**Selecting by effective electron mass from a set of crystals of three elements**

Calculations with LDA in FLEUR MaX-R8.1, one candidate at a time, are used to find which of 13 crystals of three elements has an effective electron mass of 0.14 mₑ, within 0.02 mₑ. The structures were not relaxed with the same method: that step was done earlier with PBE. From earlier calculations we already know the minimum direct gap of every candidate. These values are collected in the following table.

| candidate | structure | minimum direct gap (eV) |
|---|---|---|
| YGa2N3 | P-3m1 | 1.242 |
| AlGa2N3 | P-3m1 | 2.213 |
| MgZnSe2 | P3m1 | 1.312 |
| Al2SbAs | P-4m2 | 0.582 |
| GaAlAs2 | P-4m2 | 0.649 |
| RbLuS2 | R-3m | 2.792 |
| Li4SeS | R-3m | 3.370 |
| CsAgF2 | P4/mmm | 1.611 |
| LiSbO2 | R-3m | 1.141 |
| ZrGeO4 | P-4m2 | 0.893 |
| KLuS2 | R-3m | 2.971 |
| YGaO3 | R-3c | 3.619 |
| MgZnTe2 | P-4m2 | 1.270 |

Earlier calculations on crystals of three elements show that the effective electron mass mostly increases with the minimum direct gap. This rule, which we apply only to crystals of three elements, guides the choice.

We start with KLuS2. The calculation gives 0.52 mₑ.

Since the value is too high, we look for a smaller minimum direct gap. GaAlAs2, at 0.649 eV, gives 0.05 mₑ.

The linear estimate from the last two results is a minimum direct gap of about 1.094 eV. We take LiSbO2, whose minimum direct gap of 1.141 eV is nearest, and obtain 0.38 mₑ.

Drawing a straight line through the last two points, we expect the target near a minimum direct gap of 0.783 eV. The closest remaining candidate is ZrGeO4, at 0.893 eV, which yields 0.25 mₑ.

The last step is to compare the remaining candidates with the range the search now calls for. By the search rule and the results so far, a minimum direct gap between 0.649 eV and 0.893 eV is needed to reach 0.14 mₑ. None of the untried candidates has one. With four runs made in total, the search ends, and the closest result belongs to GaAlAs2, with 0.05 mₑ.